At which pressure does the volume per atom of BaAl2SnO6 (P4/mmm) come to 10.22 Å³, within 0.04 Å³? Calculations with PBEsol, run in VASP, are used to find out. Results can only be obtained for 0, 4, 8, 12 and 16 GPa.

The search begins at 0 GPa, which gives 10.66 Å³.

At this stage the result is too high. It is known that pressure lowers the volume per atom, so the search moved to 8 GPa, which gave 10.23 Å³.

That is close enough to the target of 10.22 Å³, and the search stops after two runs.